At which biaxial strain in the (10-10) plane does the volume per atom of In2AsP (R3m) reach 26.265 Å³, within 0.070 Å³? Calculations with PET-OMAD-S in UPET answer this. Runs are possible only at -1.5, 0, +1.5 and +3 %.

A first run at 0 % yields 26.785 Å³.

So far the value is too high. Given that stretching a crystal usually gives it more volume, -1.5 % is run next and produces 26.303 Å³. That is close enough to 26.265 Å³, and no further runs are made.